Finding the right biaxial strain in the (10-10) plane for a chosen density in Zn5CdSeS5 (P3m1)

At which biaxial strain in the (10-10) plane does the density of Zn5CdSeS5 (P3m1) reach 4.287 g/cm³, to within 0.008 g/cm³? Calculations with PBE in VASP can answer that. Runs are possible at -1.6, -0.8, 0, +0.8 and +1.6 %, and at no other settings.

The first run, at 0 %, gives 4.332 g/cm³. It is well established that stretching a crystal usually lowers its density. Given that the current value is too high, +1.6 % is the natural next choice, and it yields 4.250 g/cm³. A linear estimate puts the target at about +0.88 %. With +0.8 % as the closest available setting, the calculation returns 4.291 g/cm³. This lands close enough to the target of 4.287 g/cm³, and the search stops there.